**A target elastic constant C44 among crystals of the WC type**

Which of 11 crystals of the WC type has an elastic constant C44 of 178.7 GPa, within 5.0 GPa? I calculate the elastic constant C44 with PET-OMat-S in UPET, one candidate at a time.

For each candidate, the mean nearest-neighbour distance is known from earlier calculations and is given here.

| candidate | mean nearest-neighbour distance (Å) |
|---|---|
| WGe | 2.611 |
| NbN | 2.247 |
| NiAg | 2.720 |
| HfV | 2.901 |
| CoCu | 2.489 |
| CoRh | 2.587 |
| TaAs | 2.633 |
| CuIr | 2.671 |
| MoP | 2.459 |
| CuRh | 2.652 |
| WSi | 2.533 |

Earlier results for crystals of the WC type show that those with a larger mean nearest-neighbour distance mostly have a lower elastic constant C44. I use this to guide my choice.

My first calculation is for NiAg, and it gives 38.6 GPa.

Since the value is too low, I choose a crystal with a smaller mean nearest-neighbour distance, namely MoP at 2.459 Å. Its result is 175.9 GPa.

That matches the target of 178.7 GPa, and I stop after two runs.